# The formation energy of crystals that contain aluminium and the search for a prescribed value

The following question is considered: which of 9 crystals that contain aluminium has a formation energy of -0.4922 eV/atom, within 0.0600 eV/atom? The formation energy is obtained with r2SCAN in VASP, one candidate after another. Earlier calculations provide the mean nearest-neighbour distance for every candidate. These values are collected in the following table.

| candidate | structure | mean nearest-neighbour distance (Å) |
|---|---|---|
| Al7Sb2As5 | R3m | 2.4919 |
| AlGaInP3 | P3m1 | 2.3875 |
| NaZn3Al | P6/mmm | 2.6411 |
| Ti4AlGeC2 | P-6m2 | 2.2877 |
| HfAl2SnO6 | P4/mmm | 1.9743 |
| Al3Ni | R-3m | 2.5320 |
| YSc2AlN4 | C2/m | 2.1977 |
| Al2In3Sb5 | Imm2 | 2.7326 |
| Al6Sb3As2P | Pm | 2.5057 |

In earlier results for crystals that contain aluminium, the formation energy mostly rises with the mean nearest-neighbour distance, a larger mean nearest-neighbour distance going with a higher formation energy. This trend guides the selection.

As the first candidate, NaZn3Al is taken. Its formation energy comes out as 0.0371 eV/atom.

The value is too high. The next candidate is therefore Al6Sb3As2P, whose mean nearest-neighbour distance is smaller, at 2.5057 Å, and for which -0.4092 eV/atom is obtained.

A straight line through the last two points meets the target at a mean nearest-neighbour distance of about 2.4805 Å. The candidate nearest to this among those left is Al7Sb2As5 (2.4919 Å), which gives -0.4882 eV/atom.

This crystal is therefore the one that was sought, and the search ends.